This section searches 13 crystals that contain tantalum for a minimum direct gap of 2.040 eV within 0.090 eV. Each candidate is calculated in turn with PBE+D3(BJ) in VASP.

For each candidate, the formation energy is already known from earlier calculations:

| candidate | formation energy (eV/atom) |
|---|---|
| TaBiF8 (Cmmm) | -2.7463 |
| YTaCl8 (P2) | -1.7656 |
| TaNb2VO10 (Pm) | -2.5627 |
| TaGaCl8 (P2) | -1.3333 |
| TaBiBr8 (P2/m) | -0.9789 |
| TaAlCl8 (P2) | -1.4867 |
| KYTaInO6 (P4mm) | -2.5594 |
| Ta2NiP3F3 (Cm) | -1.1032 |
| TaBiCl8 (P2) | -1.2766 |
| KYTaBiO6 (P4mm) | -2.4331 |
| TaSbC2 (R3m) | 0.6067 |
| LaTaCl8 (P2) | -1.7849 |
| TaInCl8 (P2) | -1.3050 |

The choice follows a trend from earlier results for crystals that contain tantalum: where the formation energy is higher, the minimum direct gap is mostly smaller.

We calculate Ta2NiP3F3 first and obtain 0.314 eV.

To bring the result up, we take a crystal with a lower formation energy, namely TaNb2VO10 at -2.5627 eV/atom. Its result is 2.096 eV.

The value lies within the tolerance, so this is the crystal in question and no further candidates need checking.